Screening crystals of space group P1 for a chosen band gap

Our task is to find, among 13 crystals of space group P1, a crystal whose band gap equals 2.81 eV within 0.20 eV. Calculations with r2SCAN in GPAW are carried out for one candidate at a time. The formation energy of each candidate is known from earlier calculations and is listed in the following table.

| candidate | formation energy (eV/atom) |
|---|---|
| In2CdSeS3 | -0.780 |
| Cu2HgGeS4 | -0.314 |
| Cd2GeSnAsP3 | -0.174 |
| AlIn5WO12 | -2.092 |
| Na6B2Se5S | -0.994 |
| LuScSiGeO7 | -3.091 |
| ZnAg2HgAs2S6 | -0.320 |
| MgZnCd2Se4 | -0.942 |
| Mg5ZnAl4N8 | -1.029 |
| Mg3ZnSi2Ge2O12 | -2.509 |
| Li4Mg2Sn2SeS7 | -1.225 |
| Zn4SiGeSn2N8 | -0.355 |
| TaNbP2 | -1.074 |

Earlier results for crystals of space group P1 show that those with a higher formation energy mostly have a smaller band gap. This guides the choice of the next candidate.

Starting with Na6B2Se5S, we obtain 2.51 eV.

As the result is too low, we proceed to TaNbP2, whose formation energy of -1.074 eV/atom is lower. The calculation gives 0.00 eV.

The result for TaNbP2 has moved away from the target, contrary to the rule of thumb. Evidently the formation energy is not all that determines the outcome. The search continues. As the result is too low, we proceed to Mg3ZnSi2Ge2O12, whose formation energy of -2.509 eV/atom is lower. The calculation gives 3.87 eV.

From a linear estimate based on the last two results, the target should lie at a formation energy of about -2.116 eV/atom. The nearest candidate left is AlIn5WO12 (-2.092 eV/atom), which gives 2.92 eV.

The result matches the target of 2.81 eV within the tolerance, so this is the crystal we were looking for.